Among 10 crystals of space group P-1, I'm looking for one whose band gap comes to 1.1 eV, within 0.1 eV. Method: PBEsol in VASP, one candidate per run.

From earlier calculations, the mean nearest-neighbour distance of each candidate is already known:

\begin{tabular}{lr}
\hline
candidate & mean nearest-neighbour distance (Å) \\
\hline
SrCaMg2O8 & 1.73 \\
Sr3Cu2PbO6 & 2.12 \\
Ba2ZrHfAg4O8 & 2.10 \\
Cd2B2O5 & 1.56 \\
Tl2SnSe3 & 2.73 \\
ReSb4 & 2.65 \\
AgAu4 & 2.86 \\
Sc6Al3GaIn2N12 & 2.15 \\
ZnAl3In & 2.74 \\
CsP2H5O8 & 1.33 \\
\hline
\end{tabular}

For crystals of space group P-1, previous results show the band gap is mostly smaller where the mean nearest-neighbour distance is larger. We use this to pick the next candidate.

Cd2B2O5 goes first and comes out at 2.5 eV. That's too high, so next is a crystal with a larger mean nearest-neighbour distance: Ba2ZrHfAg4O8, at 2.10 Å. It gives 2.1 eV. Too high. Going to a larger mean nearest-neighbour distance, I picked ReSb4 (2.65 Å), which gives 0.0 eV. That's too low, so next is a crystal with a smaller mean nearest-neighbour distance: Sc6Al3GaIn2N12, at 2.15 Å. It gives 1.3 eV. Nothing found after four runs. The goal was 1.1 eV, and the results point to a mean nearest-neighbour distance somewhere between 2.15 Å and 2.65 Å. No candidate left to try sits in that range. The nearest value came from Sc6Al3GaIn2N12, with 1.3 eV.